Target mean nearest-neighbour distance of TaNbIr2 (P4/mmm): search over biaxial strain in the (001) plane

Calculations with r2SCAN in VASP were used to determine the biaxial strain in the (001) plane at which the mean nearest-neighbour distance of TaNbIr2 (P4/mmm) reaches 2.7915 Å, within 0.0004 Å. No settings other than -1.6, -0.8, 0, +0.8 and +1.6 % were considered in the calculations.

The search is started at 0 %, where 2.7942 Å is obtained. The next run used -1.6 %, which gave 2.7914 Å. This setting was chosen on the side indicated by physics, since stretching a crystal usually moves its atoms apart and the preceding value was too high.

This value lies within the tolerance, so the search was concluded after two runs. From an interpolation between the runs, exactly 2.7915 Å is expected at about -1.543 %.